# Matching a target density of HgCdTe2 (P3m1) through adjustment of the biaxial strain in the (0001) plane

At which biaxial strain in the (0001) plane does the density of HgCdTe2 (P3m1) come to 7.01 g/cm³, within a tolerance of 0.02 g/cm³? Calculations with PBEsol, carried out in VASP 6.6.1, are used to answer this. Runs were possible at -2, -1, 0, +1 and +2 % only, and the discussion below is confined to these settings.

At −1 %, the initial calculation yields a value of 6.93 g/cm³. At −2 %, the calculation gives 7.02 g/cm³. This setting was selected because the preceding value was too low and because stretching a crystal usually lowers its density. With this result, the target of 7.01 g/cm³ is met within the tolerance, and the search concludes after two runs.